Which of 9 films that contain lead has an ionisation energy of 4.74 eV, within 0.10 eV? The ionisation energy is calculated for one candidate at a time, with r2SCAN in GPAW 26.7.0. We start from known values of the band gap. Earlier calculations give them for all candidates, as listed below.

| candidate | crystal structure | film | band gap (eV) |
|---|---|---|---|
| PbCl2(010) | Pnma | 4.5 Å | 3.718 |
| Mg3SnPb2Se6(010) | C2/m | 12.4 Å | 1.149 |
| PbF2(001) | Pnma | 3.8 Å | 4.994 |
| Pb4TeSeS2(100) | C2/m | 14.1 Å | 1.421 |
| Pb3Se2S(11-20) | P-3m1 | 8.5 Å | 1.438 |
| Pb4Te3S(100) | C2/m | 14.5 Å | 1.245 |
| SnPb4S5(010) | Immm | 5.8 Å | 1.762 |
| CdPbTeSe(11-20) | R3m | 8.5 Å | 1.312 |
| Pb2SeS(100) | Pmn2_1 | 4.3 Å | 1.870 |

Among films that contain lead, a larger band gap mostly goes with a higher ionisation energy. This follows from earlier results and guides the search.

1. First, Mg3SnPb2Se6(010) is calculated. The result is 4.42 eV.
2. This is under the target. Next is Pb3Se2S(11-20), with a larger band gap of 1.438 eV. The result is 4.78 eV.

This matches the target of 4.74 eV. The search stops with this crystal.